We look for the biaxial strain in the (0001) plane that brings the density of ZnRuP2 (R3m) to 5.08 g/cm³, within 0.01 g/cm³, using PBEsol calculations in GPAW. Runs are possible only at the following settings: 0, +0.8, +1.6 and +2.4 %.

At 0 % the first run gives 5.15 g/cm³. The result so far is too high. As stretching a crystal usually lowers its density, the search moves to +1.6 %, which yields 5.07 g/cm³. This lies within the tolerance of the target, so no further run is needed. Total: two runs. For exactly 5.08 g/cm³, interpolation between runs gives about +1.400 %.